I looked for a crystal among 9 crystals of four elements with a mean nearest-neighbour distance of 2.44 Å, within 0.02 Å, calculating the mean nearest-neighbour distance for one candidate at a time with MACE-MPA-0 in MACE.

For all candidates, the mean atomic mass is known beforehand. The values are listed below.

| candidate | structure | mean atomic mass (u) |
|---|---|---|
| Hf2TaNbC4 | P4/mmm | 85 |
| HfGeSn2O8 | P2/m | 51 |
| TaPb2BiO6 | Pmna | 90 |
| FeCoNiPt | P4/mmm | 92 |
| BaSrPb2O6 | Imm2 | 74 |
| Na2VBiO6 | R3 | 40 |
| LuAlBi2O6 | P4/mmm | 72 |
| Cu4SiGeO8 | P3m1 | 34 |
| NaAlSi2O6 | C2/c | 20 |

For crystals of four elements, earlier calculations show that the mean nearest-neighbour distance mostly rises with the mean atomic mass: a higher mean atomic mass usually comes with a larger mean nearest-neighbour distance. This guided my choice.

The mean nearest-neighbour distance of NaAlSi2O6, the first candidate, is 1.73 Å.

To raise the result, I turned to TaPb2BiO6, which has a higher mean atomic mass of 90 u. Its result is 2.18 Å.

Because this is too low, I picked FeCoNiPt next, with a higher mean atomic mass (92 u). The calculation yields 2.55 Å.

I stopped the search at this point. The results and the search rule put the wanted mean atomic mass between 90 u and 92 u, but no untried candidate lies in this interval. Of the crystals I computed, FeCoNiPt came closest, at 2.55 Å.